Se (P3_121): finding the pressure that gives the wanted volume per atom

Here we look for a pressure that brings the volume per atom of Se (P3_121) to 25.6 Å³. The tolerance is 0.5 Å³. The runs use PBE in the unnamed plane-wave code. The calculations can be done at 0, 0.3, 0.7, 1.5, 3 and 10 GPa. No other settings are available.

The first run, at 3 GPa, gives 24.1 Å³. The last value was too low. Since pressure lowers the volume per atom, the right move is toward 0.7 GPa. The result there is 27.1 Å³. A straight line through the last two points meets the target at roughly 1.85 GPa. So we try 1.5 GPa next. The result is 25.7 Å³. This is close enough to the target of 25.6 Å³, and we stop after three runs.

The table below lists all of these runs, in the order they were made.

| pressure (GPa) | volume per atom (Å³) |
|---|---|
| 3 | 24.1 |
| 0.7 | 27.1 |
| 1.5 | 25.7 |